Our candidates are 13 crystals that contain yttrium. The goal is a net spin moment per atom of 1.181 μB, within 0.060 μB. Each calculation uses PBE in VASP and covers one crystal. From earlier calculations, each candidate has a known volume per atom. The table collects them.

```
candidate	structure	volume per atom (Å³)
YMn6Si2Ge2Sn2	P6/mmm	15.2
Y12InNi6	Im-3	24.2
GdY2Fe9	R3m	15.2
Y3Ga2Co6	Im-3m	15.9
Y2Co17C	C2/m	12.3
YTiAl2O6	P4/mmm	9.9
Y3Cr2Si3	Cmcm	19.6
Y5Fe4Si6	Immm	18.0
YAl6Fe6	Immm	14.1
YMn6SiGe2Sn3	P-6m2	15.9
Y2MnAl9Ir2	Cmcm	16.8
YFe6Co5W	Imm2	12.7
Y12Co6Pb	Im-3	24.1
```

Earlier results for crystals that contain yttrium show that those with a larger volume per atom mostly have a smaller net spin moment per atom. We use this to guide the choice. Our first calculation is for Y12Co6Pb. It gives 0.000 μB. This is too low, so we go to a crystal with a smaller volume per atom. That is YMn6SiGe2Sn3, with 15.9 Å³. Its result is 0.925 μB. A straight line through the last two results puts the target at a volume per atom of about 13.6 Å³. Of the crystals left, YAl6Fe6 comes nearest, at 14.1 Å³. It gives 0.771 μB. YAl6Fe6 moved us away from the target. The volume per atom alone does not decide the result. The search continues. We are below the target. So we look for a smaller volume per atom. Y2Co17C, at 12.3 Å³, gives 1.166 μB. The calculation for Y2Co17C gives 1.166 μB, which meets the target. The search took four runs.